## Dependence of the uniaxial stress of SiC (NiAs type) on strain along [11-20] under uniaxial stress

The aim was to find the strain along [11-20] under uniaxial stress for which the uniaxial stress of SiC (NiAs type) equals 9.66 GPa within 1.00 GPa. All runs used PBE in VASP. Calculations are available only at the following settings: -2, -1, +1 and +2 %.

The first setting, +1 %, gives a value of 5.21 GPa. It is known that more stretching needs more tensile stress. As the value so far was too low, the search moved to +2 %, where the result was 10.06 GPa.

This agrees with the target of 9.66 GPa within the tolerance, and the search ends after two runs. By interpolation, the setting that would give exactly 9.66 GPa is estimated at about +1.92 %.